# Which strain along [001] under uniaxial stress gives the wanted volume per atom for In2AuSn2 (C2/c)

The volume per atom of In2AuSn2 (C2/c) should come to 25.03 Å³, within 0.02 Å³. I searched for the strain along [001] under uniaxial stress that does this, using r2SCAN in VASP 6.6.1. Keep in mind that the settings are limited to 0, +1.2, +2.4 and +3.6 %.

The starting point was 0 %, which gave 24.97 Å³. So far the value is too low. Since stretching a crystal usually gives it more volume, the next setting should be +2.4 %. It gives 25.15 Å³.

A straight line through the last two runs reaches the target at about +0.8 %. The nearest available setting is +1.2 %. It gave 25.04 Å³. So +1.2 % does it, with 25.04 Å³. In total I needed three runs.